Here is the question. At which biaxial strain in the (001) plane does the density of GaAlSb2 (Cm) reach 6.05 g/cm³, within 0.01 g/cm³? We answer it with AM05 calculations in SIESTA. Nothing between the listed points is computed. The available settings are -2, -1, 0, +1 and +2 %.

The first run is at 0 %. It gives 6.13 g/cm³. The value came out too high. What we know is that stretching a crystal usually lowers its density. So +2 % is the sensible next step. It gives 6.05 g/cm³. That is close enough to the target. The search took two runs.